The question is at which biaxial strain in the (001) plane the density of Ta3Pt5W2 (P4/mmm) reaches 20.105 g/cm³, to within 0.030 g/cm³. Calculations with CP2K at the PBE level are used to answer it. Calculations are, however, available only at -2.25, -1.5, -0.75 and 0 %, so the answer must be drawn from these settings alone.

At 0 %, the calculation yields 19.591 g/cm³. −0.75 % is the setting taken next. The reasoning is straightforward: the value is at present too low, and stretching a crystal usually lowers its density. At −0.75 % the calculation gives 19.762 g/cm³.

Taking the last two results to lie on a straight line gives an estimate of about −2.25 %, and the run is made at the nearest available setting, −2.25 %. It gives 20.105 g/cm³. This agrees with the target of 20.105 g/cm³ to within the tolerance, and the search ends after three runs.